# Crystals that contain scandium: search for a prescribed mean nearest-neighbour distance

This section describes a search among 11 crystals that contain scandium for one whose mean nearest-neighbour distance equals 2.0101 Å, within 0.0300 Å. Each candidate is calculated individually with PBE in Quantum ESPRESSO. The table below gives the known mean atomic mass of every candidate.

| candidate | mean atomic mass (u) |
|---|---|
| Sc5Ru3 (P6_3/mcm) | 66 |
| ScInN2 (P-6m2) | 47 |
| ScAlN2 (P-4m2) | 25 |
| Y2Sc4AlInN8 (P-1) | 38 |
| Ba2Sc2CuO6 (I4/mmm) | 48 |
| Sc2GeTe4 (I-4m2) | 96 |
| ScZn2Au (Heusler) | 93 |
| ScInN2 (P4/mmm) | 47 |
| Sc2TiBiO6 (R32) | 44 |
| YSc2InN4 (P2/m) | 44 |
| YScO3 (P3m1) | 36 |

The selection of candidates is guided by earlier results for crystals that contain scandium, in which a higher mean atomic mass mostly goes with a larger mean nearest-neighbour distance. Sc5Ru3 is taken as the first candidate. The calculated mean nearest-neighbour distance is 2.7018 Å. Being above the target, this result points to a crystal with a lower mean atomic mass. ScAlN2, whose mean atomic mass is 25 u, gives 1.9811 Å. The value agrees with the target of 2.0101 Å within the tolerance, so this crystal is the one being looked for.